Among 12 crystals of space group Ia-3, the aim is to find a crystal with a density of 5.8 g/cm³, within 0.2 g/cm³. Each candidate is calculated in turn, using PET-MAD-S 1.6 in UPET. Already known for every candidate, the mean atomic mass is given in the following table.

```
candidate  mean atomic mass (u)
Sn                        118.7
C                          12.0
Si                         28.1
Lu2O3                      79.6
Al2O3                      20.4
La2O3                      65.2
Ge                         72.6
Y2O3                       45.2
In2O3                      55.5
Sc2O3                      27.6
Ga2O3                      37.5
Al                         27.0
```

Among crystals of space group Ia-3, earlier results show that those with a higher mean atomic mass mostly have a higher density. This guides the choice of the next candidate.

The first calculation, for Al, yields 1.9 g/cm³. Since the result lies below the target, a crystal with a higher mean atomic mass is taken next: Ge, at 72.6 u, which gives 5.7 g/cm³. This crystal satisfies the target within the tolerance, which ends the search after two runs.